Candidates from a set of 13 crystals that contain phosphorus are calculated in turn, with PET-OMAD-S in UPET, until one has a minimum optical phonon frequency within 5.00 cm⁻¹ of 116.30 cm⁻¹. Earlier calculations provide the following volume per atom for the candidates.

| candidate | volume per atom (Å³) |
|---|---|
| YPbPS (P4/mmm) | 23.63 |
| Ga5InP6 (P3m1) | 20.97 |
| Ga2PN (P3m1) | 15.49 |
| ScAl2B5P8 (Cm) | 14.55 |
| GaIn2Sb2P (I-4m2) | 29.33 |
| AlBPN (P3m1) | 11.41 |
| BaSrPd4P4 (C2/m) | 17.77 |
| BaMg2P2 (P-3m1) | 24.55 |
| Al4SbAs2P (I-42m) | 23.60 |
| Ga5Sb4P (R3m) | 26.73 |
| Al5BPN5 (P3m1) | 10.77 |
| Ga2PN (R3m) | 15.48 |
| B5P3N2 (Imm2) | 9.11 |

Previous results for crystals that contain phosphorus relate the two properties. Those with a larger volume per atom mostly have a lower minimum optical phonon frequency, and this directs the choice.

BaMg2P2 is calculated first and gives a minimum optical phonon frequency of 106.15 cm⁻¹. To raise the value, a candidate with a smaller volume per atom is taken: Al4SbAs2P, at 23.60 Å³. The result is 83.92 cm⁻¹. The value for Al4SbAs2P went against the rule of thumb, away from the target. This shows that the volume per atom does not account for everything. The search carries on. A value below the target calls for a smaller volume per atom. The choice is Ga5InP6, whose volume per atom is 20.97 Å³, and its result is 39.38 cm⁻¹. The rule of thumb fails for Ga5InP6, whose result moved away from the target. The volume per atom is therefore only a partial guide, and the search continues. A value below the target calls for a smaller volume per atom. The choice is AlBPN, whose volume per atom is 11.41 Å³, and its result is 169.03 cm⁻¹. The last two results, taken on a straight line, point to a volume per atom near 15.30 Å³. The next candidate is therefore Ga2PN (R3m), at 15.48 Å³, which gives 95.31 cm⁻¹. A straight line through the last two results puts the target at a volume per atom of about 14.32 Å³. Of the remaining candidates, ScAl2B5P8 is nearest, with 14.55 Å³. It gives 116.03 cm⁻¹. The search is complete. This crystal is the one that was looked for.